At which biaxial strain in the (0001) plane does the density of Ir (hcp) come to 22.76 g/cm³, within 0.05 g/cm³? This is determined from r2SCAN calculations carried out in VASP. Calculations can be carried out only at -2, -1, 0, +1 and +2 %.

The first run, at 0 %, gives 22.23 g/cm³. The current value is too low. It is known that stretching a crystal usually lowers its density. The search therefore moves to -1 %, which yields 22.49 g/cm³. A linear estimate from the last two runs gives about -2.0 %. Since -2 % is the nearest available setting, it is used next, yielding 22.75 g/cm³. The target, 22.76 g/cm³, is thus reached within the tolerance after three runs.

All runs discussed in this section are summarised in the table below, in the order of execution.

```
strain (%)  density (g/cm³)
0                     22.23
-1                    22.49
-2                    22.75
```